Finding the biaxial strain in the (0001) plane that gives ZnS (P6_3mc) a chosen minimum direct gap

Which biaxial strain in the (0001) plane gives ZnS (P6_3mc) a minimum direct gap of 2.348 eV, within 0.005 eV? To find out, we calculate the minimum direct gap with PBEsol in SIESTA at several settings. We can carry out runs at -1.6, -0.8, 0, +0.8 and +1.6 % and at no other settings.

We begin at +1.6 % and obtain 2.191 eV.

Starting at an end of the range gave a value that was too low. That leaves a single direction to search in, and the next choice is 0 %. It yields 2.348 eV. This meets the tolerance, and no further runs are needed.